## Matching a required band gap within a set of crystals that contain rubidium

Calculations with PBE in Elk 10.4.9 are used to find which of 12 crystals that contain rubidium has a band gap of 3.93 eV, within 0.20 eV. They are made for one candidate at a time. A word on the structures: they were relaxed with PBEsol before the calculations reported here. The mean atomic mass is already known for all candidates. It is listed in the following table.

| candidate | mean atomic mass (u) |
|---|---|
| RbLiAu2 (P4/mmm) | 121.6 |
| RbSnI3 (cubic perovskite) | 117.0 |
| RbGeI3 (cubic perovskite) | 107.8 |
| RbYCdN2 (P-4m2) | 63.0 |
| RbF (rock salt) | 52.2 |
| Rb2Te (antifluorite) | 99.5 |
| Rb2KAuO (P4/mmm) | 84.6 |
| Rb2S (P6_3/mmc) | 67.7 |
| RbH (rock salt) | 43.2 |
| CsRbH2 (R-3m) | 55.1 |
| Rb2PtH6 (Fm-3m) | 41.3 |
| Rb2PtI6 (Fm-3m) | 125.3 |

The choice is guided by what earlier results show for crystals that contain rubidium: a higher mean atomic mass usually comes with a smaller band gap.

Starting with RbH, we find a band gap of 2.90 eV.

The result lies below the target. We therefore turn to a crystal with a lower mean atomic mass, namely Rb2PtH6 (41.3 u), and obtain 4.05 eV.

With this, the crystal that matches the target of 3.93 eV has been found.